**A search among carbon interstitials in crystals that contain titanium for a given defect formation energy**

The question here is which of 12 carbon interstitials in crystals that contain titanium has a defect formation energy of −1.67 eV, within 0.30 eV. The defect formation energy is calculated one candidate at a time with MACE-MPA-0 in MACE.

The following table lists the maximum shift of a host atom of each candidate, taken from earlier calculations.

```json
[
  {"candidate": "TiCrC2", "crystal structure": "R-3m", "defect": "C interstitial, cell of 29 atoms", "max. shift of a host atom (Å)": 0.5},
  {"candidate": "Ti", "crystal structure": "hcp", "defect": "C interstitial, cell of 37 atoms", "max. shift of a host atom (Å)": 0.1},
  {"candidate": "HfTiSi2Ge2", "crystal structure": "F222", "defect": "C interstitial, cell of 37 atoms", "max. shift of a host atom (Å)": 0.4},
  {"candidate": "TiNbCN", "crystal structure": "R3m", "defect": "C interstitial, cell of 29 atoms", "max. shift of a host atom (Å)": 0.4},
  {"candidate": "HfTiSi4", "crystal structure": "F222", "defect": "C interstitial, cell of 37 atoms", "max. shift of a host atom (Å)": 0.3},
  {"candidate": "TiSi", "crystal structure": "Pnma", "defect": "C interstitial, cell of 33 atoms", "max. shift of a host atom (Å)": 0.2},
  {"candidate": "Ti3NbN4", "crystal structure": "P4/mmm", "defect": "C interstitial, cell of 33 atoms", "max. shift of a host atom (Å)": 0.8},
  {"candidate": "TiNb2Al9", "crystal structure": "C2/m", "defect": "C interstitial, cell of 37 atoms", "max. shift of a host atom (Å)": 0.1},
  {"candidate": "TiNbB4", "crystal structure": "P6/mmm", "defect": "C interstitial, cell of 25 atoms", "max. shift of a host atom (Å)": 0.2},
  {"candidate": "Ti4CN3", "crystal structure": "P4/mmm", "defect": "C interstitial, cell of 33 atoms", "max. shift of a host atom (Å)": 1.1},
  {"candidate": "Sr2TiNbO6", "crystal structure": "P4/mmm", "defect": "C interstitial, cell of 31 atoms", "max. shift of a host atom (Å)": 0.9},
  {"candidate": "Ti4TaC4", "crystal structure": "I4/m", "defect": "C interstitial, cell of 37 atoms", "max. shift of a host atom (Å)": 0.1}
]
```

The choice of candidates is guided by earlier results for carbon interstitials in crystals that contain titanium, in which a larger maximum shift of a host atom mostly came with a higher defect formation energy.

The search begins with the C interstitial in Ti3NbN4. Its calculated defect formation energy is 4.54 eV. This is too high, so a crystal with a smaller maximum shift of a host atom is next: the C interstitial in Ti, whose maximum shift of a host atom is 0.1 Å. It gives −1.61 eV. It matches the target of −1.67 eV within the tolerance, and the search stops after two runs.